The target is a band gap of 1.32 eV, within 0.04 eV, and the candidates are 8 crystals of space group P2/m. Calculations with PBE in SIESTA are run for one of them at a time. For the structures themselves we relied on a previous relaxation with PBEsol.

The mean atomic mass is already known for each candidate, as listed below.

| candidate | mean atomic mass (u) |
|---|---|
| KSc2AgSe4 | 69.10 |
| KSc2AgTe4 | 93.41 |
| CoNi4Ru3 | 74.61 |
| La4H2N3F | 61.87 |
| AuBiTe4 | 152.72 |
| Sc4Al2GaInN8 | 33.15 |
| KSc2AgS4 | 45.64 |
| CoNi2Pt3 | 126.93 |

We are guided by earlier results for crystals of space group P2/m, in which those with a higher mean atomic mass mostly show a smaller band gap.

For KSc2AgSe4, the first candidate, the band gap is 1.03 eV. We are below the target, so we move to a lower mean atomic mass and take KSc2AgS4 (45.64 u). The result is 1.32 eV. The search is complete after two runs, since this crystal meets the requirement.